**The band gap of crystals that contain nitrogen: a search for a target value**

Which crystal should we pick? The candidates are 13 crystals that contain nitrogen. The goal is a band gap of 1.35 eV, within 0.10 eV. We compute the band gap of each candidate separately, with PBEsol in Quantum ESPRESSO.

We already know the mean nearest-neighbour distance of every candidate from earlier calculations. Here they are.

```
candidate  structure  mean nearest-neighbour distance (Å)
Zr2HfC2N        P3m1                                 2.28
Al5InN6           R3                                 1.91
Ti3NO3          R-3m                                 1.93
Ta3VC2N2        P3m1                                 2.18
TaNbN2          Amm2                                 2.21
ZnAl2SiN4         Pm                                 1.81
YAlGa2N4       P-42m                                 1.97
HfSiGe4N8        R3m                                 1.93
Ga3AlN4        P-43m                                 1.92
ScGaIn2N4        R3m                                 2.23
Nb6C5N         P-31m                                 2.21
Y2AlGaN4          Cm                                 1.99
Sc6TiAlN8      Fm-3m                                 2.19
```

For crystals that contain nitrogen, past results show a trend. When the mean nearest-neighbour distance is larger, the band gap is mostly smaller. We let this guide the search.

Our first calculation is for Al5InN6. It gives 2.91 eV.

Since the value exceeds the target, the next candidate should have a larger mean nearest-neighbour distance. This is Ta3VC2N2, at 2.18 Å, which yields 0.00 eV.

Since the value is too low, a crystal with a smaller mean nearest-neighbour distance is chosen next. This is Y2AlGaN4, with 1.99 Å, and it gives 1.31 eV.

We have found the crystal we were looking for. The search is over.